## Finding the share of Sn replaced by Hf that gives SnSe2 (CdI2 type) a chosen density

The task is to find the share of Sn replaced by Hf at which the density of SnSe2 (CdI2 type) reaches 7.40 g/cm³, within 0.10 g/cm³. Calculations with PBE+D3(BJ) in the unnamed code answer it. Only 0, 25, 50, 75 and 100 % can be used. Other settings are not available for runs.

The first run is at 0 %. It gives 5.99 g/cm³. No setting lies past the one used first. That first value was too low. The search can therefore move in one direction only. It moves to 50 %, which gives 6.74 g/cm³.

A linear estimate from the last two runs points to about 94 %. The closest setting that can be used is 100 %. The result there is 7.67 g/cm³. A straight line through the last two runs reaches the target at about 85 %. The nearest available setting is 75 %. It gives 7.16 g/cm³. No setting meets the target. Its value, 7.40 g/cm³, falls between the results for 75 % and 100 %. These two settings are neighbours. Both miss by more than the tolerance. 75 % comes closest, with 7.16 g/cm³. Linear interpolation puts the target at about 87 %.